The aim of this series of runs is to find the share of K replaced by Na at which the mean nearest-neighbour distance of K2Ag4S3 (C2/m) reaches 2.646 Å, within 0.005 Å. Each run is an r2SCAN calculation in VASP. Runs can be carried out at 0, 25, 50, 75 and 100 % and at no other settings.

The initial run is made at 75 % and gives 2.611 Å. Being too low, this first value calls for a second run to find the direction. At 25 % the result is 2.648 Å. This is within the tolerance of the target, so the search ended here after two runs.